At which share of Ge replaced by Si does the density of Mg2Ge (antifluorite) equal 2.80 g/cm³, within 0.05 g/cm³? The question is answered by PET-OMat-S calculations in UPET. Results may be obtained at 0, 25, 50, 75 and 100 %, but not at intermediate or other settings.

At 75 %, the first run yields 2.25 g/cm³.

With the value too low and the trend unknown, the next run is placed at 25 %, giving 2.79 g/cm³. As this is within the tolerance of the target value, no further runs were made. The search required two runs.